## Search over biaxial strain in its plane for a chosen electron affinity of InS (single layer)

This search looks for the biaxial strain in its plane that brings the electron affinity of InS (single layer) to 4.509 eV, to within 0.010 eV, using PBE+D3 calculations in SIESTA. Runs are available only at the following settings: 0, +0.8, +1.6 and +2.4 %.

The search starts at 0 %, where the result is 4.417 eV. Only settings on one side of the first run remain, since that run sat at the end of the range and fell below the target. Running +1.6 % gives 4.601 eV. A straight line through the last two runs reaches the target at about +0.80 %. The nearest available setting is +0.8 %, which gives 4.509 eV. That lies within the tolerance, which ends the search.